At what biaxial strain in the (100) plane does the density of GeSnTe2 (C2/m) reach 6.27 g/cm³, within 0.01 g/cm³? We answer this with PET-MAD-S 1.6 calculations in UPET. Only a fixed set of settings can be run: -1.5, -0.75, 0, +0.75 and +1.5 %.

We start at 0 %. The result is 6.22 g/cm³. The last value was too low. Since stretching a crystal usually lowers its density, the right move is toward -1.5 %. The result there is 6.32 g/cm³. A straight line through the last two runs reaches the target at about -0.75 %. The nearest available setting is -0.75 %. It gives 6.27 g/cm³. That falls within the tolerance. We are done after three runs.